Here the question is which of 15 crystals that contain arsenic gives a band gap of 0.76 eV. A deviation of 0.05 eV is allowed. The band gap is calculated candidate by candidate, using G0W0@PBE in VASP. A separate method was used for the structures. They were relaxed with r2SCAN first. The table lists the mean atomic mass of each candidate. These values are already known.

| candidate | structure | mean atomic mass (u) |
|---|---|---|
| Al3In3AsP5 | Cm | 55 |
| AlGa2SbAs2 | Imm2 | 73 |
| Al3GaAs3P | Pm | 51 |
| Ga4SbAs2P | P-42m | 73 |
| Tl3AsSe2S | Cm | 125 |
| FeAs2 | Pnnm | 69 |
| AlInAsP | P3m1 | 62 |
| Al2Ga4As3P3 | Pm | 54 |
| Sc2AlGaAs4 | Amm2 | 61 |
| AlInAsP | Cm | 62 |
| AlIn3As4 | P-43m | 84 |
| CaBe2As2 | P-3m1 | 42 |
| Ga2In2AsP3 | Pm | 67 |
| Al2GaAs3 | P3m1 | 58 |
| Ga4As3P | Amm2 | 67 |

The choice is guided by earlier results. In crystals that contain arsenic, the mean atomic mass and the band gap mostly move in opposite directions. A higher mean atomic mass points to a smaller band gap. First comes Sc2AlGaAs4. Its result is 1.36 eV. This lies above the target. A higher mean atomic mass should help. AlIn3As4 is taken next, with a mean atomic mass of 84 u. The result is 0.76 eV. The value lies within the tolerance. The crystal we wanted has been found.